To find a minimum optical phonon frequency of 88.70 cm⁻¹, within 4.00 cm⁻¹, among 10 crystals of three elements, I ran r2SCAN calculations in GPAW for one candidate after another.

Earlier calculations provide the volume per atom for every candidate, as shown in the following table.

```json
[
  {"candidate": "TaCo2Ir", "structure": "P4/mmm", "volume per atom (Å³)": 12.9},
  {"candidate": "GaBP2", "structure": "P3m1", "volume per atom (Å³)": 16.0},
  {"candidate": "Cs2IBr", "structure": "Heusler", "volume per atom (Å³)": 45.1},
  {"candidate": "Zn2TeSe", "structure": "R3m", "volume per atom (Å³)": 25.4},
  {"candidate": "Si2GeSn", "structure": "Pmm2", "volume per atom (Å³)": 24.1},
  {"candidate": "MgCuSn", "structure": "half-Heusler", "volume per atom (Å³)": 19.7},
  {"candidate": "LuNiBi", "structure": "half-Heusler", "volume per atom (Å³)": 21.4},
  {"candidate": "SrAl2Si2", "structure": "P-3m1", "volume per atom (Å³)": 22.7},
  {"candidate": "VGe2B", "structure": "P3m1", "volume per atom (Å³)": 15.3},
  {"candidate": "Al4As3P", "structure": "P-43m", "volume per atom (Å³)": 22.3}
]
```

For crystals of three elements, previous results indicate that the volume per atom and the minimum optical phonon frequency tend to move in opposite directions: where the volume per atom is larger, the minimum optical phonon frequency is mostly lower. This informs the order of candidates.

The first candidate is Al4As3P, with a calculated minimum optical phonon frequency of 109.08 cm⁻¹. Since the result is above the target, I chose a crystal with a larger volume per atom, namely Zn2TeSe (25.4 Å³), which gave 49.00 cm⁻¹. A linear estimate from the last two points places the target near a volume per atom of 23.4 Å³. The closest remaining candidate is SrAl2Si2, at 22.7 Å³, which yielded 112.96 cm⁻¹. A linear estimate from the last two results points to a volume per atom near 23.7 Å³. The closest remaining candidate is Si2GeSn, at 24.1 Å³, which gives 86.84 cm⁻¹. The result agrees with 88.70 cm⁻¹, which identifies this crystal as the one sought.